We want the pressure that brings the density of AuHg2Bi (F-43m) to 15.037 g/cm³, with a tolerance of 0.060 g/cm³. To find it, we run calculations with r2SCAN in VASP 6.6.1 at several settings. Only the settings 0, 1.5, 3 and 6 GPa are open to us, so we work with these.

Our first try is at 3 GPa, and it comes out at 14.511 g/cm³. The value so far is too low. Since pressure raises the density, the next setting should be 6 GPa. It gives 15.024 g/cm³. This is within the tolerance, so the search ends here.